Finding the strain along [100] under uniaxial stress that gives WMo3O12 (Pm) a wanted minimum direct gap

Here we search for the strain along [100] under uniaxial stress that gives WMo3O12 (Pm) a minimum direct gap of 2.19 eV, within 0.03 eV, using rVV10 in VASP 6.6.1. The choice is limited to -1.5, -0.75, 0, +0.75 and +1.5 %, the only settings at which runs can be made.

At 0 %, the first result is 2.32 eV. This is above the target, but one point does not give a direction. A second run at +1.5 % gives 2.55 eV. A linear estimate from the last two runs points to about -0.85 %, so we run at -0.75 %, the closest setting, and get 2.18 eV. The result is within the tolerance, so no more runs are needed. The search took three runs.